# Finding the biaxial strain in the (001) plane at which ScAlGaN3 (Imm2) has the desired mean nearest-neighbour distance

This search concerns ScAlGaN3 (Imm2): which biaxial strain in the (001) plane brings its mean nearest-neighbour distance to 2.075 Å, within 0.001 Å? Each run is a calculation with PBE in VASP. Runs can be carried out at the following settings only: -1, 0, +1 and +2 %.

The first run, at 0 %, gives 2.085 Å.

As stretching a crystal usually moves its atoms apart, and the present result is too high, the setting -1 % lies on the appropriate side. Its run gives 2.075 Å.

Since this is within the tolerance, the search is closed, having taken two runs in total.